Setting the volume per atom of SiGe3 (P-6m2) by varying the strain along [0001] under uniaxial stress

At which strain along [0001] under uniaxial stress does the volume per atom of SiGe3 (P-6m2) come to 23.40 Å³, within 0.03 Å³? This question is answered here with PBE calculations in VASP. Only the settings -2, -1, 0, +1 and +2 % were available for the runs.

The search begins at 0 %, where the result is 23.06 Å³.

It is known that stretching a crystal usually gives it more volume. As the current value was too low, this pointed towards +1 %, and that run returned 23.23 Å³.

Drawing a straight line through the last two results, the target would be reached at about +2.0 %. The closest setting available is +2 %, and it gives 23.41 Å³.

This is close enough to the target of 23.40 Å³, so the search ended after three runs.